### How the band gap of AlN (rock salt) depends on thickness of a film with (001) faces: status of the search

The aim of this search is the thickness of a film with (001) faces that brings the band gap of AlN (rock salt) to 5.141 eV within 0.008 eV. All runs use PBE0@PBE in GPAW. All structures were relaxed beforehand with PBEsol, and I kept them fixed for the calculations reported here. I have set up calculations at 4, 6.1, 8.1 and 10.1 Å only. Settings between these values are not possible.

My first calculation was at 8.1 Å. The result is 5.116 eV.

The result lies below the target. To find out which way to go, I added a run at 4 Å, with a result of 4.825 eV.

The last step went the wrong way, so I went to 10.1 Å on the other side. It gives 5.137 eV.

With that, the target of 5.141 eV is met within the tolerance, after three runs in total.